Among 13 crystals that contain tungsten, the task is to find one with a Drude plasma energy of 8.5 eV, within 0.2 eV. Candidates were run with PBEsol in VASP, one by one.

Previous calculations already provide the volume per atom for all candidates. They are collected in the table.

```
candidate,structure,volume per atom (Å³)
IrW,Pmma,14.75
NbW4,C2/m,16.00
Ta3W,Fm-3m,17.07
Ti2AlW,P4/mmm,15.76
W3Mo2,I4/mmm,15.57
TiTaW2,P4mm,16.17
Ta3W2,I4/mmm,16.76
AlWCN,P3m1,11.75
VWGe4,P4/mmm,14.59
NbW2Mo,P4mm,16.00
HfWMo2N2,P4mm,12.27
TaRhW2,P4/mmm,15.74
VWN2,P-6m2,9.28
```

For crystals that contain tungsten, previous calculations suggest a simple rule: where the volume per atom is larger, the Drude plasma energy is mostly higher. The next candidate is picked accordingly.

Starting with HfWMo2N2, the calculated Drude plasma energy is 4.3 eV. Too low, so we looked for a larger volume per atom. The choice is Ta3W, whose volume per atom is 17.07 Å³, and the result is 8.6 eV. That matches the target of 8.5 eV, and the search ends with this crystal.